Biaxial strain in the (001) plane and the density of Pb5Te4S (I4/mmm)

Using VASP with PBE, runs for Pb5Te4S (I4/mmm) at different values of biaxial strain in the (001) plane are made until the density comes within 0.02 g/cm³ of 7.95 g/cm³. We can run at -1.5, -0.75, 0, +0.75 and +1.5 %, with nothing in between.

At +1.5 %, the first calculation returns 7.52 g/cm³. With the value too low and the fact that stretching a crystal usually lowers its density, +0.75 % is the next setting to run. It yields 7.63 g/cm³. The target should fall at about -1.43 %, going by a straight line through the last two runs. -1.5 % is the nearest available choice and gives 7.95 g/cm³. Close enough to 7.95 g/cm³. Done after three runs.